Searching crystals of three elements for a target maximum zone-centre phonon frequency without LO shift

The aim is to find, among 13 crystals of three elements, one with a maximum zone-centre phonon frequency without LO shift of 621.3 cm⁻¹ to within 20.0 cm⁻¹. Each candidate was calculated in turn with revTPSS in VASP.

The table gives the mean nearest-neighbour distance of each candidate, taken from earlier calculations.

| candidate | structure | mean nearest-neighbour distance (Å) |
|---|---|---|
| PbTiO3 | cubic perovskite | 2.1385 |
| BaSnO3 | cubic perovskite | 2.2485 |
| BaPbO3 | cubic perovskite | 2.3433 |
| Al2SbP | R3m | 2.4536 |
| In2AsP | P-4m2 | 2.5914 |
| Li2ClF | P4/mmm | 2.3077 |
| SrTiO3 | cubic perovskite | 2.1276 |
| SnSiO4 | Cmmm | 1.8442 |
| Ga2SbAs | P-4m2 | 2.5298 |
| InBN2 | P-4m2 | 1.7833 |
| Lu4Bi3P | Pm-3m | 3.0049 |
| InB3P4 | P-43m | 2.0976 |
| LuAgS2 | R-3m | 2.6584 |

Among earlier results for crystals of three elements, those with a larger mean nearest-neighbour distance mostly have a lower maximum zone-centre phonon frequency without LO shift, which guides the choice here.

We began with Ga2SbAs, which gives 229.9 cm⁻¹. The value is too low, so the next candidate, SnSiO4, has a smaller mean nearest-neighbour distance (1.8442 Å). It yields 836.4 cm⁻¹. A linear estimate from the last two points suggests a mean nearest-neighbour distance near 2.0874 Å. The closest remaining candidate is InB3P4, at 2.0976 Å, giving 640.5 cm⁻¹. This is the crystal sought, so the search ends here.